At which biaxial strain in the (111) plane does the band gap of WO3 (ReO3 type) reach 1.420 eV, within 0.009 eV? We answer this with DD-PBE0 calculations in the unnamed plane-wave code. The crystal structures come from a prior relaxation with HSE06. We can run calculations only at 0, +1.2, +2.4 and +3.6 %.

At 0 %, the first calculation yields 1.526 eV.

Because the first run already sits at an extreme setting and its value is too high, the search can only move in one direction. The next run takes +2.4 % and yields 1.426 eV.

That is within the tolerance, which ends the search after two runs.